# Search over pressure for a target minimum direct gap of AlGa2N3 (P3m1)

The aim is to find the pressure at which AlGa2N3 (P3m1) has a minimum direct gap of 2.80 eV, within 0.02 eV. Each run is a PBEsol calculation in VASP. Runs are possible at 0, 4, 8, 12 and 16 GPa only.

The search begins at 12 GPa, which gives 2.69 eV.

Too low. To find the direction, a second run follows at 16 GPa, giving 2.79 eV. This meets the target: 16 GPa gives 2.79 eV.